The task is to find the thickness of a film with (10-10) faces at which AlCu (R-3m) has a density of states near the Fermi level of 0.48 states/eV per atom, within 0.01 states/eV per atom. I use PBEsol calculations in SIESTA for it. The geometries are those relaxed with PBE, a separate step with another method. I can run the calculations at 4, 4.8, 5.6 and 6.4 Å and at no other settings.

The first run, at 6.4 Å, gives 0.31 states/eV per atom.

A value below the target came from the very first run, which used an extreme setting. Only the settings on the opposite side are left, and 4.8 Å is tried next, giving 0.38 states/eV per atom.

The value moves toward the target without reaching it, so I go on to 4 Å and get 0.48 states/eV per atom.

This lies within the tolerance, so I stop the search.